Finding the biaxial strain in the (0001) plane that gives GaInO3 (R-3) a chosen minimum direct gap

We want to know at which biaxial strain in the (0001) plane the minimum direct gap of GaInO3 (R-3) comes to 2.52 eV, allowing a deviation of 0.01 eV. Calculations with r2SCAN in VASP give the answer. The runs can only be made at the following settings: -0.5, 0, +0.5 and +1 %.

The search begins with a run at +1 %, which gives 2.48 eV. The first run was made at an extreme setting, and the result was below the target. This leaves settings on one side only. We therefore try 0 % next and obtain 2.55 eV. Following a straight line through the last two points, the target should lie near +0.43 %. So the next run is at +0.5 %, the closest setting, and gives 2.52 eV. Since this is close enough to 2.52 eV, the search is complete.